## Finding a crystal with a given surface energy among films with (110) faces

The task is to find, among 11 films with (110) faces, one with a surface energy of 0.47 J/m² to within 0.03 J/m². I run SevenNet-0+D3(BJ) in SevenNet for one candidate after another. Earlier calculations provide the mean nearest-neighbour distance for all candidates, as follows.

```
candidate     crystal structure    film  mean nearest-neighbour distance (Å)
Ta2O5(110)                 Cmmm   3.7 Å                                 1.90
GaCuTe2(110)              I-42d   6.4 Å                                 2.56
CsF(110)              rock salt   8.4 Å                                 2.85
RbI(110)              CsCl type  12.3 Å                                 3.78
Ca3BN3(110)              P4/mmm   7.5 Å                                 1.89
ZrNF(110)          half-Heusler   3.6 Å                                 2.05
Y2Si2O7(110)               C2/m  10.8 Å                                 1.74
MgSe(110)           zinc blende   6.3 Å                                 2.51
AlAs(110)           zinc blende   6.1 Å                                 2.42
YScN2(110)               P4/mmm   7.0 Å                                 2.28
ZrTiO4(110)                C2/m  10.9 Å                                 1.92
```

The choice follows what earlier results show for films with (110) faces, namely that the surface energy tends to fall as the mean nearest-neighbour distance rises. I start with Ca3BN3(110), which gives 0.77 J/m². The result is above the target. Next is AlAs(110), with a larger mean nearest-neighbour distance of 2.42 Å, which gives 0.85 J/m². With AlAs(110) the result went the wrong way, which shows that the mean nearest-neighbour distance is not the only factor. I carry on. Since the result was above the target, I moved to a larger mean nearest-neighbour distance and took CsF(110) (2.85 Å). This gave 0.37 J/m². The straight line through the last two results crosses the target at a mean nearest-neighbour distance near 2.76 Å. The nearest candidate still open is GaCuTe2(110), with 2.56 Å, and its result is 0.47 J/m². This crystal meets the target, and I end the search.